## Dependence of the mean nearest-neighbour distance of Ti2Sn3O10 (Cmmm) on shear strain between [001] and [010]

The shear strain between [001] and [010] is varied until the calculated mean nearest-neighbour distance of Ti2Sn3O10 (Cmmm) comes within 0.0007 Å of 1.9763 Å. All runs use rigid-ion Morse in LAMMPS 22 Jul 2025. No settings other than 0, +1.5, +3 and +4.5 % are accessible to calculation.

Starting at +4.5 %, the calculation gives 1.9742 Å.

The value from the first run was too low, and that run already used an extreme setting. So the search can only go one way. +3 % comes next and gives 1.9777 Å.

No setting was found. The results for +3 % and +4.5 % enclose the target of 1.9763 Å without either lying within the tolerance. A straight line between them meets the target at about +3.6 %. Of the two, +3 % gives the nearer value, 1.9777 Å.